## Finding the strain along [110] under uniaxial stress that gives BaSn2PbO6 (P4/mmm) a chosen density

Using MACE-MPA-0 in MACE, we look for the strain along [110] under uniaxial stress at which BaSn2PbO6 (P4/mmm) has a density of 7.83 g/cm³, give or take 0.01 g/cm³. Calculations are available only at the following settings: -1.6, -0.8, 0, +0.8 and +1.6 %.

The search begins with a run at 0 %, which gives 7.86 g/cm³. So far the result is too high, and stretching a crystal usually lowers its density. The search therefore moves to +1.6 %, on the side that corrects this, and obtains 7.79 g/cm³. Fitting a straight line to the last two runs places the target at about +0.69 %. We take +0.8 %, the nearest available setting, which yields 7.83 g/cm³. That is close enough to 7.83 g/cm³ to fall within the tolerance, and the search stops after three runs.